## Target mean nearest-neighbour distance of WMo3S8 (Imm2): scan over strain along [001] under uniaxial stress

This search looked for the strain along [001] under uniaxial stress at which WMo3S8 (Imm2) had a mean nearest-neighbour distance of 2.400 Å, within 0.001 Å. All runs used r2SCAN+D3(BJ) in VASP. Runs were limited to -3, -2, -1 and 0 %, and the answer was sought among these settings only.

A first run was made at −3 %. It gave 2.377 Å. The value at that point was too low. Since stretching a crystal usually moves its atoms apart, the next run used −1 %, which gave 2.393 Å. From the last two runs, a linear estimate placed the target near −0.1 %. We used the closest available setting, 0 %, and obtained 2.400 Å. This was close enough to the target, and we stopped the search at that point.

The table below lists all runs described above, in the order in which they were made.

```
strain (%)  mean nearest-neighbour distance (Å)
−3                                        2.377
−1                                        2.393
0                                         2.400
```